**Finding the pressure that gives MgSn5O6 (P4mm) a chosen volume per atom**

Calculations with PET-MAD-S 1.6+D3(BJ) in UPET are used to find the pressure at which the volume per atom of MgSn5O6 (P4mm) comes to 17.68 Å³, within 0.10 Å³. For this question the available settings are 0, 3, 4.5 and 6 GPa. No other values can be computed.

A first run is made at 6 GPa. It gives 14.92 Å³.

Here the value is too low, and pressure lowers the volume per atom. This points to 3 GPa as the next setting, which yields 15.95 Å³.

Moving on in the same direction, the next run at 0 GPa gives 17.67 Å³.

This meets the target of 17.68 Å³ within the tolerance, and no further runs are needed.